This search looked for a crystal among 13 films with (100) faces whose minimum direct gap came to 3.2 eV within 0.2 eV, calculating each candidate in turn with HSE06 in the unnamed plane-wave code. Values of the mean nearest-neighbour distance, taken from earlier calculations, were available for all candidates and are listed below.

| candidate | crystal structure | film | mean nearest-neighbour distance (Å) |
|---|---|---|---|
| Mg2ZnSe2S(100) | Cmc2_1 | 6.2 Å | 2.45 |
| ScHfTaO6(100) | P4_2nm | 9.6 Å | 1.95 |
| TeO2(100) | P4_12_12 | 12.1 Å | 1.85 |
| HfO2(100) | P2_1/c | 10.0 Å | 2.03 |
| Ca2SnO4(100) | Pbam | 11.5 Å | 2.12 |
| ZnHgSe2(100) | Pna2_1 | 7.2 Å | 2.45 |
| Sr5TeSe4(100) | I4/m | 14.9 Å | 3.07 |
| Ag2SnSeS2(100) | Cmc2_1 | 18.3 Å | 2.44 |
| BiVO4(100) | I4_1/amd | 3.7 Å | 1.78 |
| Bi2SO2(100) | Pnnm | 3.8 Å | 2.23 |
| Mg2ZnCdSe4(100) | I-42m | 8.9 Å | 2.44 |
| Pb3O4(100) | Pbam | 13.6 Å | 2.20 |
| Cu2GeSe2S(100) | Cmc2_1 | 17.3 Å | 2.30 |

For films with (100) faces, earlier results showed that the minimum direct gap was mostly smaller where the mean nearest-neighbour distance was larger. The search made use of this.

ZnHgSe2(100) was calculated first and gave 1.9 eV.

Since the value was below the target, the search moved to a smaller mean nearest-neighbour distance with Ca2SnO4(100), at 2.12 Å, which gave 3.1 eV.

This crystal met the tolerance, and the search stopped after two runs.